**Finding a crystal with a target density among crystals of space group F-43m that contain iodine**

Our question is which of 10 crystals of space group F-43m that contain iodine has a density of 5.33 g/cm³, allowing a tolerance of 0.09 g/cm³. We calculate the density with PBE in VASP, one candidate after another. The table below gives the mean atomic mass of each candidate, a value we already know before the search begins.

| candidate | mean atomic mass (u) |
|---|---|
| HoSiI4 | 116.8 |
| ScTeI4 | 113.4 |
| CsI4 | 128.1 |
| NaTmI4 | 116.6 |
| Ta4TeI | 163.0 |
| TmI4 | 135.3 |
| KPrI4 | 114.6 |
| Na4IN | 38.8 |
| Si4PI | 45.0 |
| NdPbI4 | 143.2 |

For crystals of space group F-43m that contain iodine, earlier results suggest that a higher mean atomic mass usually goes together with a higher density. This gives us a useful hint about which candidate to try next.

To get started, we calculate Na4IN and obtain 2.60 g/cm³. That falls short of the target, so we move to a higher mean atomic mass and calculate Si4PI (45.0 u). The result is 4.08 g/cm³. To bring the value up toward the target, we pick a crystal with a higher mean atomic mass, namely ScTeI4 with 113.4 u. It yields 5.37 g/cm³. This crystal therefore meets the target of 5.33 g/cm³ within the tolerance, and the search stops after three runs.